### Search among crystals that contain cadmium for a specified value of the effective hole mass

The task is to identify which of 14 crystals that contain cadmium has an effective hole mass of 0.194 mₑ within 0.010 mₑ. Candidates are calculated one after another with PBE+D3(BJ), using GPAW 26.7.0. Prior to these calculations, all structures had been relaxed with PBEsol. Earlier calculations provide the minimum direct gap of every candidate, as summarised in the table below.

| candidate | structure | minimum direct gap (eV) |
|---|---|---|
| Ga2CdSe4 | I-4 | 1.49 |
| Mg2Cd2TeSe3 | P3m1 | 1.00 |
| CdGeH2O4 | Pm | 1.47 |
| Be3CdTe4 | Cm | 2.12 |
| Mg6Cd2Se3S5 | P3m1 | 1.43 |
| CdSe | wurtzite | 0.65 |
| MgZn2CdS4 | P3m1 | 1.71 |
| MgZnCd2Te4 | Cm | 1.13 |
| Zn3CdTe3Se | P3m1 | 0.31 |
| Cd2SeS | P-4m2 | 0.80 |
| Zn2Cd2TeSe3 | P3m1 | 0.61 |
| Mg3CdTe4 | Cm | 1.84 |
| ZnCd3Se4 | P3m1 | 0.67 |
| Be2Cd2TeSe3 | P3m1 | 1.19 |

Among crystals that contain cadmium, earlier results indicate that the effective hole mass is mostly larger where the minimum direct gap is larger. This trend was used in selecting candidates.

For Be3CdTe4, the first candidate, the effective hole mass is calculated to be 0.364 mₑ.

Since the value is too high, the search moves to a smaller minimum direct gap. For Mg3CdTe4, with 1.84 eV, 0.346 mₑ is obtained.

With the result above the target, Ga2CdSe4 is selected next for its smaller minimum direct gap of 1.49 eV. This yields 0.289 mₑ.

Assuming a linear relation between the last two points, the target corresponds to a minimum direct gap of roughly 0.91 eV. Among the candidates left, Mg2Cd2TeSe3 is closest at 1.00 eV, and it yields 0.386 mₑ.

The result for Mg2Cd2TeSe3 departs from the target despite the rule of thumb. Since the minimum direct gap is evidently not all that matters, the search is continued with the remaining candidates. As the value exceeds the target, a candidate with a smaller minimum direct gap is chosen, namely ZnCd3Se4 (0.67 eV), which yields 0.202 mₑ.

This crystal is thus the one sought, and no further candidates were calculated. In total, five runs were made.